Among 14 crystals of three elements, one with a Debye temperature of 133.83 K, within 20.00 K, is sought. The Debye temperature is calculated for one candidate at a time at the PET-MAD-S 1.6 level with UPET 0.3.1. For each candidate, the volume per atom obtained in earlier calculations is summarised in the table below.

```
candidate  structure  volume per atom (Å³)
TaSi2C3         P3m1                 11.59
InAu2Sb        P-6m2                 22.65
AgSbS           Pnma                 26.95
GaInN2         P-4m2                 13.36
MgZn4Te5       I-4m2                 29.48
Ge2SeS        P4/mmm                 21.20
HfAgGe        I4/mmm                 17.94
HfNF             P-1                 13.52
Re2MoO9        P-3m1                 13.28
HfZnO3           R3c                 11.55
TaMoC2           R3m                 13.37
Ca3AsI3        Pm-3m                 34.46
Cd5Pb3Te8         Cm                 35.98
ZrCuN2          P3m1                 11.79
```

The choice of candidates is guided by earlier results for crystals of three elements, in which those with a larger volume per atom mostly show a lower Debye temperature.

For InAu2Sb, chosen as the starting candidate, the Debye temperature is found to be 173.88 K. As the result is too high, MgZn4Te5 is calculated next, its volume per atom of 29.48 Å³ being larger. It yields 218.15 K. This result for MgZn4Te5 runs counter to the rule of thumb, so the volume per atom cannot be the sole determining factor. The search continues with the remaining candidates. A larger volume per atom is sought next because the value is too high, and Ca3AsI3, with a volume per atom of 34.46 Å³, gives 229.98 K. For Ca3AsI3, the deviation from the target increases rather than decreases, which shows that the volume per atom is not all that matters. The search proceeds. A larger volume per atom is sought next because the value is too high, and Cd5Pb3Te8, with a volume per atom of 35.98 Å³, gives 121.96 K. This crystal is therefore the one sought, and the search was ended after four runs.